Using UPET at the PET-MAD-S 1.6 level, we search for the pressure at which GaInAs2 (P-4m2) attains a volume per atom of 23.920 Å³, to within 0.100 Å³. The settings considered here are limited to 0, 1.5, 3, 4.5 and 6 GPa.

Starting at 0 GPa, we obtain 25.575 Å³. The result to date is too high. It is established that pressure lowers the volume per atom, so the search continues with 3 GPa, for which a value of 24.411 Å³ is obtained. A straight line through the last two runs reaches the target at approximately 4.3 GPa. The nearest available setting, 4.5 GPa, gives 23.927 Å³. Agreement with 23.920 Å³ is thus achieved within the tolerance, concluding the search after three runs.

The table below collects every run reported here, in the sequence in which it was performed.

```
pressure (GPa),volume per atom (Å³)
0,25.575
3,24.411
4.5,23.927
```